At which share of In replaced by Al does the lattice parameter a of InP (zinc blende) reach 5.88 Å, within 0.02 Å? Calculations with PBEsol in GPAW 26.7.0 answer this. Only the settings 0, 25, 50, 75 and 100 % are available for runs.

First, a run at 50 %. It gives 5.67 Å. This is too low. One run does not show which way to go. So a second run is made at 25 %. It gives 5.77 Å. This moved toward the target, but not far enough. We go further, to 0 %. The result is 5.87 Å. This is within the tolerance, and the search ends.

The runs are collected below in the order in which they were done.

```
share replaced (%)  a (Å)
50                   5.67
25                   5.77
0                    5.87
```